This section searches for the share of Mg replaced by Ge that gives Mg3ZnO4 (Cmmm) a density of 5.6 g/cm³, within 0.1 g/cm³, using PBE in SIESTA. The available settings are 0, 33.3, 66.7 and 100 %. Calculations at any other setting cannot be requested.

The search begins with a run at 66.7 %, which gives 5.1 g/cm³.

Since the result is too low and a single point says nothing about the direction, we add a run at 100 %, which gives 5.6 g/cm³.

That is close enough to 5.6 g/cm³ to fall within the tolerance, and the search stops after two runs.